**Finding a crystal with a set formation energy among crystals of four elements**

Which of 15 crystals of four elements has a formation energy of -1.306 eV/atom, within 0.090 eV/atom? Candidates are calculated one at a time, using PBEsol in ABINIT 10.8.3.

The mean nearest-neighbour distance of every candidate is known from earlier calculations. It is listed below.

| candidate | structure | mean nearest-neighbour distance (Å) |
|---|---|---|
| LaScInN3 | I4mm | 2.206 |
| K2PbClF6 | Fm-3m | 2.400 |
| KTi2BiO6 | I-42m | 2.073 |
| CdMoSiO6 | P312 | 1.859 |
| Zr2SiGeO8 | I-4 | 1.787 |
| HfTi3Ni4Sn4 | P-43m | 2.554 |
| Ca2AlSbO6 | Fm-3m | 2.048 |
| Ba2ZnWO6 | Fm-3m | 2.131 |
| NaTi2BiO6 | R3 | 1.966 |
| Sc2GaInN4 | P3m1 | 2.043 |
| TiAlCuPt | F-43m | 2.636 |
| ZnGa4CdO8 | F-43m | 2.003 |
| BaTi2PbO6 | P4/mmm | 2.129 |
| Ga2In2AsP3 | Pm | 2.423 |
| HfTiWN3 | P3m1 | 2.154 |

Earlier results for crystals of four elements show a trend. Those with a larger mean nearest-neighbour distance mostly have a higher formation energy. This guides the choice.

1. Candidate one is Zr2SiGeO8. Result: -2.910 eV/atom.
2. Too low. LaScInN3, with a larger mean nearest-neighbour distance of 2.206 Å, comes next. It yields -1.023 eV/atom.
3. Fitting a straight line to the last two points gives a mean nearest-neighbour distance of about 2.143 Å. HfTiWN3, at 2.154 Å, is the nearest match left. It yields -1.312 eV/atom.

This is the crystal sought. The search ends.